Among 15 crystals of space group P-6m2, which has a bulk modulus of 277.1 GPa? We accept a deviation of 10.0 GPa. The bulk modulus comes from PBEsol calculations in VASP, one candidate at a time. We already know the mean nearest-neighbour distances from earlier calculations. They are:

| candidate | mean nearest-neighbour distance (Å) |
|---|---|
| CuRu3 | 2.599 |
| NbAlWC | 2.299 |
| Sn2SbCl | 3.071 |
| HfV5N6 | 2.057 |
| HfAlC2 | 2.139 |
| TiCo6Mo | 2.435 |
| Li7Mg | 3.024 |
| KNa5P2 | 2.880 |
| Na6BiP | 2.946 |
| CuRu5 | 2.601 |
| RbBa2PCl2 | 3.215 |
| HfVN2 | 2.121 |
| Al3Ru3W2 | 2.656 |
| Ta4NbP5 | 2.520 |
| RbGe2AsBr2 | 2.956 |

A guide for crystals of space group P-6m2: when the mean nearest-neighbour distance is larger, the bulk modulus is mostly lower. Earlier results show this. RbBa2PCl2 is tried first. Its bulk modulus is 25.4 GPa. The value is too low. Next comes TiCo6Mo, whose mean nearest-neighbour distance is smaller, at 2.435 Å. It gives 268.6 GPa. TiCo6Mo gives 268.6 GPa, close enough to 277.1 GPa. The search ends after two runs.